### Search for the strain along [100] under uniaxial stress that gives TaCoIrRu (Pmmm) a target volume per atom

The question is at which strain along [100] under uniaxial stress the volume per atom of TaCoIrRu (Pmmm) reaches 13.41 Å³, within 0.01 Å³. Calculations with LDA in VASP answer it. Only the settings -1.6, -0.8, 0, +0.8 and +1.6 % are available for runs.

The first setting is -0.8 %. It yields 13.35 Å³. Status: the value is too low. Known relation: stretching a crystal usually gives it more volume. Next setting: 0 %. Result: 13.38 Å³. A straight line through the last two runs reaches the target at about +0.80 %. The nearest available setting is +0.8 %. It gives 13.41 Å³. This value is within the tolerance around the target of 13.41 Å³. The search is complete after three runs.